**Finding a crystal with a required mean nearest-neighbour distance among crystals of space group R-3m**

This section shows how to search a set of 11 crystals of space group R-3m for a mean nearest-neighbour distance of 2.6419 Å, within 0.0500 Å. The mean nearest-neighbour distance of each candidate is calculated in turn with r2SCAN in GPAW. For every candidate the mean atomic mass is already known, as listed in the following table.

```
candidate  mean atomic mass (u)
CsBiSe2                   125.0
Ca3P2O8                    23.9
GaAlAs2                    61.6
CaSi2                      32.1
NaN3                       16.3
NaAgBr2                    72.7
AlAu                      112.0
Ta3Sb2                    157.3
Rh3Si2Se2                  74.7
Nb2WMo2                   112.3
CsICl2                     82.7
```

Earlier results for crystals of space group R-3m show that those with a higher mean atomic mass mostly have a larger mean nearest-neighbour distance. We use this trend to guide our choice.

To begin with, we calculate Ca3P2O8 and find a mean nearest-neighbour distance of 1.7209 Å. This is too low, so we next choose a crystal with a higher mean atomic mass: AlAu, whose mean atomic mass is 112.0 u. It gives 2.7035 Å. Since the value is too high, the next candidate should have a lower mean atomic mass. We take CsICl2 (82.7 u) and find 2.8387 Å. Here the rule of thumb fails: the result for CsICl2 is further from the target. The mean atomic mass is a useful guide, but not a complete one. Since the value is too high, the next candidate should have a lower mean atomic mass. We take GaAlAs2 (61.6 u) and find 2.6415 Å. This crystal meets the target within the tolerance, which concludes the search.